Matching a target band gap within crystals that contain sulfur

Candidates from 13 crystals that contain sulfur are calculated one by one with r2SCAN in GPAW until one has a band gap of 1.120 eV within 0.080 eV.

Known values of mean atomic mass for the candidates are given below.

| candidate | structure | mean atomic mass (u) |
|---|---|---|
| MgPb4Se2S3 | Cm | 110.7 |
| Ti7NbS8 | P-6m2 | 42.8 |
| Li2GeS3 | Cmc2_1 | 30.4 |
| ZnCd2SeS2 | Imm2 | 72.2 |
| Hg2TeS | I-42d | 140.2 |
| Mg3Zn3Te5S | P3m1 | 78.3 |
| Mg2ZnGe3S6 | P2/m | 43.7 |
| Ag3PS4 | I-42m | 60.4 |
| SrHfSb2S2 | P4mm | 95.6 |
| Ba4Ge2TeSe4S3 | Pm | 88.2 |
| NaLiY2S4 | P1 | 42.0 |
| HgPb3S4 | P3m1 | 118.8 |
| Hg3TeSeS | Imm2 | 140.1 |

For crystals that contain sulfur, earlier results indicate that the band gap is mostly smaller where the mean atomic mass is higher. This guides the choice.

The first candidate, Ag3PS4, gives 1.348 eV. This is too high, so a crystal with a higher mean atomic mass follows: ZnCd2SeS2 (72.2 u), which gives 1.556 eV. ZnCd2SeS2 moved away from the target despite the rule of thumb, showing that the mean atomic mass does not decide alone. The search continues. Since the result is too high, we turn to a higher mean atomic mass and take Ba4Ge2TeSe4S3 (88.2 u). It gives 1.878 eV. Contrary to the rule of thumb, the result moved away from the target with Ba4Ge2TeSe4S3. Factors other than the mean atomic mass play a role, and we go on. Being too high, the result calls for a higher mean atomic mass. HgPb3S4, with 118.8 u, gives 1.092 eV. It is thus the crystal sought, identified after four runs.